The biaxial strain in the (0001) plane at which the minimum direct gap of Sb2TeSeS (R3m) reaches 0.609 eV, within 0.005 eV, is sought by calculations with revPBE+D3(BJ) in GPAW 26.7.0. The crystal structures had been relaxed beforehand with PBE+D3(BJ). No settings other than -0.75, 0, +0.75 and +1.5 % were considered in the runs.

The search is started at 0 %, which gives 0.584 eV.

The value is too low. Since one run does not show which way to go, a second run is made at +0.75 %, giving 0.543 eV.

A straight line through the last two runs reaches the target at about -0.46 %. The nearest available setting, -0.75 %, gives 0.611 eV.

This is within the tolerance, and the search is ended.